Among 10 crystals that contain gallium, which one reaches a Fermi velocity of 4.5 ×10⁵ m/s within 0.4 ×10⁵ m/s? r2SCAN calculations in GPAW test one candidate at a time. The geometries used here had been relaxed with LDA.

The mean atomic mass of the candidates, known in advance, is listed below.

| candidate | structure | mean atomic mass (u) |
|---|---|---|
| GaP | NiAs type | 50.3 |
| GaSi | NiAs type | 48.9 |
| GaSi | I-4m2 | 48.9 |
| GaSi | rock salt | 48.9 |
| Ga2CoRu | P4/mmm | 74.9 |
| GaCuSe2 | P4/mmm | 72.8 |
| TiNbGa2 | Pmmm | 70.1 |
| GaSi | zinc blende | 48.9 |
| GaSi | CsCl type | 48.9 |
| GaSbN2 | P-4m2 | 54.9 |

For crystals that contain gallium, earlier results link a higher mean atomic mass to a lower Fermi velocity in most cases. The choice of the next candidate follows this trend.

The search starts with GaSi (rock salt), which gives 14.4 ×10⁵ m/s. To lower the result, a crystal with a higher mean atomic mass is taken: GaCuSe2 (72.8 u). Its result is 7.7 ×10⁵ m/s. This is too high, so the next candidate has a higher mean atomic mass: Ga2CoRu, at 74.9 u. It gives 4.7 ×10⁵ m/s. Its result meets the target of 4.5 ×10⁵ m/s within the tolerance, and the search among the crystals ends.